The question for ZrMoCN (R3m) is at which pressure its lattice parameter c reaches 15.341 Å, within 0.010 Å. We answer it with PBEsol calculations in VASP. Only the settings 0, 3, 6 and 12 GPa are available for runs.

Our first calculation was done at 0 GPa. It gives 15.361 Å.

Our current value was too high. Physics helps here: pressure usually shortens the lattice parameters. That fixes the side of the next setting, 3 GPa, and the run there gave 15.305 Å. The search ends without a match. The target, 15.341 Å, falls between the results for the neighbouring settings 0 GPa and 3 GPa, and both lie outside the tolerance. We report 0 GPa, with 15.361 Å, as the closest. A linear interpolation suggests the target would be reached at about 1.1 GPa.